Step by step: reaching a chosen density in Cd4TeSe2S (Pmm2) by changing the share of Cd replaced by Zn

Using PBE in VASP, we calculate the density of Cd4TeSe2S (Pmm2) at several settings of the share of Cd replaced by Zn, looking for the one that gives 5.003 g/cm³ within 0.010 g/cm³. Runs are available at 0, 25, 50, 75 and 100 % and at no other settings.

Our starting point is 50 %, which gives 5.168 g/cm³.

The value is above the target, but a single run does not show the direction. A second run at 0 % gives 5.259 g/cm³.

We moved away from the target, so the next run is on the other side, at 75 %. The result is 5.082 g/cm³.

The last step went the right way but not far enough, so we go further, to 100 %. This gives 4.998 g/cm³.

This lies within the tolerance, so we are done.